We searched 16 crystals that contain tin for an elastic constant C13 of 30 GPa within 2 GPa, running PET-OMat-S+D3(BJ) in UPET 0.3.1 on one candidate at a time.

The formation energy of each candidate was known from earlier calculations:

| candidate | formation energy (eV/atom) |
|---|---|
| SnPbI6 (R3) | -0.7627 |
| Li2CdSnS4 (I-42m) | -0.9641 |
| Ge3Sn3N8 (P-6) | 0.0137 |
| HfSn2S6 (R-3) | -0.8724 |
| MgCdSn2P4 (I-4) | -0.1895 |
| TiSn3SeS7 (P3m1) | -0.7111 |
| Sn3N4 (P31c) | 0.1601 |
| SiSnC2 (P6_3mc) | 0.3560 |
| Ge2Sn2SeS7 (P3m1) | -0.3916 |
| ZrVSnS6 (P3m1) | -0.9866 |
| Sn3Se5S (P31m) | -0.4057 |
| SnSb2Te2Se2 (R3m) | -0.2545 |
| Si3SnC4 (P3m1) | 0.0788 |
| Sn3N4 (P6_3/m) | 0.1557 |
| V2Sn2SeS7 (P3m1) | -0.6392 |
| SnSe2 (CdI2 type) | -0.3820 |

Earlier results for crystals that contain tin showed that those with a higher formation energy mostly had a higher elastic constant C13, and this guided the choice. The search began with V2Sn2SeS7, at 15 GPa. This was too low, so the next candidate had a higher formation energy: SnSe2, at -0.3820 eV/atom. It gave 19 GPa. Following a straight line through the last two points to a formation energy of about 0.3253 eV/atom, we chose SiSnC2 (0.3560 eV/atom). The result was 57 GPa. The linear estimate pointed to a formation energy of about -0.1684 eV/atom. Among the remaining candidates, MgCdSn2P4 was nearest with -0.1895 eV/atom, and it gave 50 GPa. The value exceeded the target, so we moved to a lower formation energy and took SnSb2Te2Se2 (-0.2545 eV/atom), which gave 30 GPa. That matched the target of 30 GPa, so the search stopped after five runs.